This entry searches 9 crystals that contain bromine for a band gap of 3.30 eV within 0.06 eV. Each candidate is calculated in turn with PW91 in FLEUR. The geometries were relaxed with PBE prior to these calculations.

The mean atomic mass is already known for each candidate:

```
candidate                   mean atomic mass (u)
Na2BrF (Pmmn)                                 36
Sr2BrN (R-3m)                                 67
CsPbBr3 (cubic perovskite)                   116
SrLi4Se2Br2 (P4/mmm)                          48
LuBi2BrO4 (P4/mmm)                            92
LaBi2BrO4 (P4/mmm)                            88
NdBi2BrO4 (P4/mmm)                            88
TaBrO2 (P4/mmm)                               73
YBi2BrO4 (P4/mmm)                             81
```

The candidates are crystals that contain bromine. Earlier results for crystals that contain bromine indicate that a higher mean atomic mass mostly comes with a smaller band gap, and this guides which candidate is tried. LuBi2BrO4 comes first and gives 1.48 eV. Below target, so a lower mean atomic mass is needed. SrLi4Se2Br2, at 48 u, gives 2.71 eV. The next candidate, Na2BrF, has a lower mean atomic mass of 36 u and gives 3.28 eV. With this result the crystal meets the target of 3.30 eV, after three runs in all.